# Finding the strain along [100] under uniaxial stress that gives ZnSb (Pbca) a chosen volume per atom

The question now is at which strain along [100] under uniaxial stress the volume per atom of ZnSb (Pbca) reaches 23.80 Å³, to within 0.02 Å³. I answer it with r2SCAN+rVV10 calculations in the unnamed plane-wave code. The runs I have available cover -2, -1, 0, +1 and +2 % and nothing in between.

Starting at 0 %, I find 24.04 Å³.

So far the result is too high, and I know that stretching a crystal usually gives it more volume. That points me to -2 %. It gives 23.80 Å³. That is within the tolerance, so I stop here.